At what biaxial strain in the (001) plane does RbTl2Bi (Heusler) reach a volume per atom of 36.13 Å³, within 0.01 Å³? Calculations with CHGNet 0.3.0 in the chgnet package can answer that, as follows. Runs can be set up at -0.8, 0, +0.8 and +1.6 %, but not at any setting other than these.

I started at 0 %, which gives 36.05 Å³. So far the result is too low, and because stretching a crystal usually gives it more volume, the search moves to +1.6 %. That run gives 36.13 Å³. That is within tolerance of the target, so the search stops here.